Density of CdPTe3 (C2/m) as a function of biaxial strain in the (001) plane

Calculations with PBE+D3(BJ) in GPAW are used to find the biaxial strain in the (001) plane at which the density of CdPTe3 (C2/m) comes to 5.77 g/cm³, allowing a deviation of 0.01 g/cm³. It should be understood that results can be obtained solely at 0, +1.2, +2.4 and +3.6 %.

The search begins at 0 %, where the value obtained is 5.87 g/cm³.

The next run uses +1.2 % and gives 5.77 g/cm³. This setting was chosen because the value so far was too high, and stretching a crystal usually lowers its density.

This result agrees with the target of 5.77 g/cm³ within the tolerance, and the search ends after two runs.